For ZrSn3Se4S4 (P3m1), the aim was to find the biaxial strain in the (0001) plane at which the volume per atom reaches 25.2 Å³, to within 0.1 Å³. The calculations were made with PET-MAD-S 1.6+D3(BJ) in UPET. Runs are possible only at the following settings: -1.2, 0, +1.2 and +2.4 %.

At 0 %, the first calculation gave 24.4 Å³.

It is known that stretching a crystal usually gives it more volume. As the value was too low, the next run used +2.4 %, and the result was 25.2 Å³. With this result the target is met within the tolerance, after two runs.